At which strain along [001] under uniaxial stress the volume per atom of Sc8P3I3 (C2/m) comes to 24.07 Å³, within 0.01 Å³, is settled here by calculations with SevenNet-0 in SevenNet 0.13.0. Within this work, runs are possible at -1.5, -1, -0.5 and 0 % and at no other settings.

Starting at 0 %, the calculation gives 24.18 Å³. It is known that stretching a crystal usually gives it more volume. With the present value too high, the next run therefore uses −0.5 %, which yields 24.15 Å³. From a straight line through the last two points, about −1.83 % should reach the target. Running at the nearest setting, −1.5 %, gives 24.08 Å³. The tolerance is satisfied at this point, which concludes the search.